### Volume per atom of AgBr (rock salt) as a function of share of Ag replaced by K

Calculations with PET-OMAD-S in UPET determine the share of Ag replaced by K at which the volume per atom of AgBr (rock salt) comes to 33.538 Å³, within 0.800 Å³. The available settings are limited to 0, 25, 50, 75 and 100 %.

The run at 50 % comes first and gives 27.895 Å³.

The value is below the target. To find the direction, a second run is made at 0 %, giving 22.859 Å³.

Because the last change moved away from the target, the next run goes to 100 % and yields 35.110 Å³.

A setting between 50 % and 100 %, 75 %, is tried next because the target lies there. It gives 31.260 Å³.

The search ends without a match. The target of 33.538 Å³ lies between the results for 75 % and 100 %, which are adjacent settings. Neither is within the tolerance. The nearer one is 100 %, with 35.110 Å³, and linear interpolation puts the target at about 90 %.